This section searches 17 films with (10-10) faces for an electron affinity of 4.441 eV, within 0.100 eV. Each candidate is calculated in turn with LDA in CP2K 2026.2. Atomic positions and cells were relaxed beforehand with PBEsol.

The following table gives the band gap of each candidate. The values come from earlier calculations.

| candidate | crystal structure | film | band gap (eV) |
|---|---|---|---|
| AlN(10-10) | wurtzite | 8.1 Å | 2.66 |
| Sc2Al3InN6(10-10) | P31m | 4.9 Å | 1.60 |
| GaAs(10-10) | wurtzite | 13.9 Å | 0.70 |
| SiC(10-10) | P6_3mc | 8.0 Å, H-capped | 2.79 |
| In6PN5(10-10) | P31m | 16.4 Å | 0.26 |
| Zn2SeS(10-10) | P6_3mc | 6.7 Å | 1.70 |
| GaN(10-10) | – | 8 Å, Ga at the surface | 1.64 |
| InAs(10-10) | wurtzite | 11.1 Å | 0.53 |
| AlAs(10-10) | wurtzite | 17.4 Å | 1.53 |
| ScGaN2(10-10) | R-3m | 3.6 Å | 0.94 |
| ZnS(10-10) | P6_3mc | 10.9 Å | 0.84 |
| AlInO3(10-10) | P6_3/mmc | 5.6 Å | 1.43 |
| VAlC2(10-10) | P6_3mc | 5.7 Å | 0.39 |
| Ga2BN3(10-10) | – | 8 Å, B at the surface | 2.15 |
| AlInCu2O4(10-10) | P-3m1 | 10.6 Å | 0.37 |
| ScAl2InO6(10-10) | P-3m1 | 11.2 Å | 1.81 |
| MgO(10-10) | P6_3/mmc | 15.1 Å | 3.08 |

For films with (10-10) faces, earlier results link band gap and electron affinity. A higher value of one mostly comes with a lower value of the other. The choice of candidates follows this.

1. Candidate 1 is AlAs(10-10), with an electron affinity of 3.873 eV.
2. The value is below the target. The next candidate should have a smaller band gap. ZnS(10-10) has 0.84 eV, and it gives 4.260 eV.
3. A straight line through the last two results puts the target at a band gap of about 0.52 eV. Among the remaining candidates, InAs(10-10) comes nearest, at 0.53 eV. It gives 4.423 eV.

This is within the tolerance. This crystal is the one sought.